The aim is to determine the strain along [0001] under uniaxial stress at which the band gap of SrCa2P2O8 (R-3m) reaches 5.47 eV to within 0.01 eV. The question is addressed through calculations with vdW-DF-cx in VASP 6.6.1. Prior to these calculations, the crystal structures were relaxed with r2SCAN. Runs were possible at 0, +1.2, +2.4 and +3.6 % only, and the discussion below is confined to these settings.

At +3.6 %, the initial calculation yields a value of 5.39 eV. With the initial run placed at the end of the range and its result lying below the target, every remaining candidate setting lies on a single side. Of these, +2.4 % is taken next, and it gives 5.43 eV. A linear estimate based on the last two runs places the target near +1.2 %. The closest setting that can be used is +1.2 %, and there the result is 5.47 eV. The result agrees with the target of 5.47 eV to within the tolerance, so no further runs are required.